# How the strain along [0001] under uniaxial stress sets the maximum zone-centre phonon frequency without LO shift of Li3Bi (P6_3/mmc)

Using VASP 6.6.1 with PBE, we search for the strain along [0001] under uniaxial stress at which the maximum zone-centre phonon frequency without LO shift of Li3Bi (P6_3/mmc) equals 405.87 cm⁻¹ to within 1.00 cm⁻¹. Keep in mind that runs are possible at -2.4, -1.6, -0.8 and 0 % and at no other settings.

At 0 %, the first calculation yields 397.18 cm⁻¹.

Since the first run sat at an extreme setting and gave too low a value, only one direction is left to search. The next run used -1.6 %. It gave 414.06 cm⁻¹.

If we draw a straight line through the last two results, it meets the target near -0.82 %. We therefore run at -0.8 %, the closest available setting, and obtain 405.34 cm⁻¹.

This value is close enough to the target, so the search is finished.